Using UPET with PET-OMat-S, we search for the biaxial strain in the (001) plane at which the in-plane stress of SnO2 (rutile) equals −4.2 GPa within 0.8 GPa. The set of available settings is limited to -3, -1.5, +1.5 and +3 %.

We start at +1.5 %, which gives 3.6 GPa.

The current value is too high, and more stretching needs more tensile stress. This points towards −3 %, where the result is −8.6 GPa.

A linear estimate from the last two runs puts the target at about −1.4 %. The nearest setting we can use is −1.5 %, giving −4.1 GPa.

That is within the tolerance, so the search finishes after three runs.

Below is a summary of all the runs, kept in the order in which they were made.

| strain (%) | in-plane stress (GPa) |
|---|---|
| 1.5 | 3.6 |
| −3 | −8.6 |
| −1.5 | −4.1 |